KLiNb2Se4 (P-3m1): strain along [11-20] under uniaxial stress required for a given volume per atom

The aim was to find the strain along [11-20] under uniaxial stress at which the volume per atom of KLiNb2Se4 (P-3m1) reached 20.09 Å³, within 0.02 Å³. This was determined by calculations with PBEsol in ABINIT. The available settings were limited to 0, +1, +2 and +3 %, and no runs were made at other values.

The first run, at +1 %, gave 20.00 Å³.

The result up to this point was too low. Because stretching a crystal usually gives it more volume, the setting was changed to +2 %. This gave 20.10 Å³. The result lay within the tolerance around the target of 20.09 Å³, so no further run was made.